# Screening crystals that contain oxygen for a given maximum zone-centre phonon frequency without LO shift

Which of 12 crystals that contain oxygen has a maximum zone-centre phonon frequency without LO shift of 775.86 cm⁻¹, within 10.00 cm⁻¹? The maximum zone-centre phonon frequency without LO shift is calculated with MACE-MPA-0+D3(BJ) in MACE, one candidate at a time.

The mean atomic mass of each candidate is already known and is listed below.

```
candidate         structure  mean atomic mass (u)
AlInO3                  R-3                  38.0
Cu3AgO2                Cmce                  55.1
Ce2CdSnO6                R3                  60.7
YMgGaO4                I4mm                  35.3
BaZrO3     cubic perovskite                  55.3
Sr2ScNbO6              Pmm2                  40.9
SrTi2PbO6             Fm-3m                  48.7
TiHgCl2O2              Pmm2                  58.6
Ti2SnO6                C222                  34.5
Li2TaPO6                 R3                  32.2
SrAl2SnO6               R32                  35.6
Lu2GaInO6             P-3m1                  63.0
```

Among crystals that contain oxygen, a higher mean atomic mass has mostly gone with a lower maximum zone-centre phonon frequency without LO shift in earlier results. The search uses this to pick candidates.

The search begins with Ce2CdSnO6, whose maximum zone-centre phonon frequency without LO shift is 594.69 cm⁻¹. That is below the target, so the next candidate has a lower mean atomic mass: Sr2ScNbO6, at 40.9 u. It gives 778.94 cm⁻¹. This crystal is the one that was looked for, so the search stops here.